To find which of 12 crystals that contain indium reached a bulk modulus of 131 GPa, within 3 GPa, candidates were calculated singly with MACE-MPA-0 in MACE 0.3.16.

The volume per atom of the candidates had been calculated before, and the values appear in the table below.

```
candidate	structure	volume per atom (Å³)
GaInB2N4	P2/m	11.69
In2BAsP2	I-4m2	21.67
Ga4In2Au3	P-3m1	21.61
AlIn6BN8	P-42m	13.50
Al2GaInP2N2	Pm	16.22
In3AsPN	Cm	23.30
Al2Ga3InSb4As2	Cm	28.72
YInS2	R3m	26.25
AlGa4InP6	R3	21.87
Ga3In5Ni4	P-43m	18.63
InCuSi2O6	R3	10.24
In3SbAs2	I-4m2	31.84
```

This rule held for crystals that contain indium in earlier results: those with a larger volume per atom mostly had a lower bulk modulus. It shaped the order of the search.

First came InCuSi2O6, and its bulk modulus turned out to be 165 GPa. Since the value was above the target, Al2GaInP2N2 was tried next, with a larger volume per atom of 16.22 Å³. The result was 102 GPa. The last two points, on a straight line, placed the target at a volume per atom of about 13.47 Å³. Among those left, AlIn6BN8 with 13.50 Å³ came closest. Its result was 132 GPa. With that result, the search had found its crystal after three runs.